Locating the biaxial strain in the (0001) plane at which TaCuN2 (R-3m) reaches a target volume per atom

For TaCuN2 (R-3m), we search for the biaxial strain in the (0001) plane that brings the volume per atom to 12.992 Å³ within 0.050 Å³. Each run is a MACE-MPA-0 calculation in MACE 0.3.16. The choice is limited to -2.4, -1.2, 0, +1.2 and +2.4 %. Runs at other settings are not possible.

Our starting point is 0 %, which gives 12.730 Å³.

The result so far is too low, and stretching a crystal usually gives it more volume. On that basis the search continues with +2.4 %, which returns 13.195 Å³.

From the last two runs, a linear estimate gives about +1.4 %. At +1.2 %, the nearest available setting, the result is 12.961 Å³.

The run at +1.2 %, with 12.961 Å³, is within tolerance, so +1.2 % is the answer. In total we needed three runs.

The following table gathers the runs described so far, in the sequence in which they were made.

\begin{tabular}{lr}
\hline
strain (\%) & volume per atom (Å³) \\
\hline
0 & 12.730 \\
2.4 & 13.195 \\
1.2 & 12.961 \\
\hline
\end{tabular}